# Matching a target density of states near the Fermi level among crystals of space group Pmmm

Which of 11 crystals of space group Pmmm has a density of states near the Fermi level of 1.634 states/eV per atom, within 0.050 states/eV per atom? The density of states near the Fermi level is calculated for one candidate at a time with vdW-DF-cx in VASP 6.6.1. The mean atomic mass of each candidate is already known:

```json
[
  {"candidate": "Ti2SiGe", "mean atomic mass (u)": 49},
  {"candidate": "MnNiPtRu", "mean atomic mass (u)": 102},
  {"candidate": "MnFeCoNi", "mean atomic mass (u)": 57},
  {"candidate": "CoNiPtRu", "mean atomic mass (u)": 103},
  {"candidate": "FeCoNiPd", "mean atomic mass (u)": 70},
  {"candidate": "NiPtIrRu", "mean atomic mass (u)": 137},
  {"candidate": "Ta3VC4", "mean atomic mass (u)": 80},
  {"candidate": "FeCoNiPt", "mean atomic mass (u)": 92},
  {"candidate": "NiPtRhRu", "mean atomic mass (u)": 114},
  {"candidate": "Ta3WC4", "mean atomic mass (u)": 97},
  {"candidate": "NiPdPtRu", "mean atomic mass (u)": 115}
]
```

Earlier results for crystals of space group Pmmm show that a higher mean atomic mass mostly goes with a higher density of states near the Fermi level. This guides the choice among the candidates.

The search starts with FeCoNiPd. The result is 0.743 states/eV per atom.

The value is too low. So the next pick is NiPtRhRu, whose mean atomic mass is higher, at 114 u. It gives 1.717 states/eV per atom.

The value is too high. So the next pick is CoNiPtRu, whose mean atomic mass is lower, at 103 u. It gives 1.676 states/eV per atom.

This crystal is the one sought. No further candidates need checking.